# Which share of Ga replaced by In gives Ga2SbAs (P-4m2) the wanted lattice parameter c

We search for the share of Ga replaced by In that brings the lattice parameter c of Ga2SbAs (P-4m2) to 6.3110 Å, allowing 0.0200 Å, using PET-MAD-S 1.6 in UPET. The setting can take the values 0, 25, 50, 75 and 100 %, and runs at intermediate settings are not possible.

A first run at 50 % yields 6.1905 Å. This is too low, and one run does not show which way to go. A second run at 25 % gives 6.0295 Å. Drawing a straight line through the last two points gives about 69 %. The nearest setting we can use, 75 %, yields 6.2406 Å. From the last two runs, a linear estimate gives 92 %. At 100 %, the closest available setting, the result is 6.3573 Å. The search ends without a match. Settings 75 % and 100 % are neighbours, and their results enclose 6.3110 Å, yet both fall outside the tolerance. Closest is 100 % at 6.3573 Å. Linear interpolation puts the target near 90 %.